Task: pick out, from 11 crystals of space group P4/mmm, one with a maximum zone-centre phonon frequency without LO shift of 660.2 cm⁻¹ (within 20.0 cm⁻¹). The maximum zone-centre phonon frequency without LO shift comes from MACE-MPA-0 runs in MACE, one crystal per run.

Below is the mean nearest-neighbour distance for each candidate. These values come from earlier calculations.

<table>
<tr><th>candidate</th><th>mean nearest-neighbour distance (Å)</th></tr>
<tr><td>CaGeSn2O6</td><td>2.1920</td></tr>
<tr><td>Ba3Hf2TaO9</td><td>2.2552</td></tr>
<tr><td>Fe3Co4Ni5</td><td>2.5030</td></tr>
<tr><td>CsBaI2Cl</td><td>3.4901</td></tr>
<tr><td>Ta3Cr5</td><td>2.5964</td></tr>
<tr><td>Fe5Co2Pd3</td><td>2.5574</td></tr>
<tr><td>TiAl2Ag</td><td>2.7881</td></tr>
<tr><td>Sr3Hf2TaO9</td><td>2.2147</td></tr>
<tr><td>ZrTaPb2O6</td><td>2.2243</td></tr>
<tr><td>TiAlN2</td><td>2.0763</td></tr>
<tr><td>LiMg6InO8</td><td>2.0922</td></tr>
</table>

Earlier results for crystals of space group P4/mmm show a pattern. Those with a larger mean nearest-neighbour distance mostly have a lower maximum zone-centre phonon frequency without LO shift. This guides our choice.

We begin with CsBaI2Cl. It gives 205.4 cm⁻¹. That is too low. So we pick a crystal with a smaller mean nearest-neighbour distance: Ta3Cr5, whose mean nearest-neighbour distance is 2.5964 Å. It gives 262.3 cm⁻¹. Too low. The next candidate should have a smaller mean nearest-neighbour distance. We take LiMg6InO8 (2.0922 Å), which gives 642.0 cm⁻¹. The search ends here. This crystal is the one.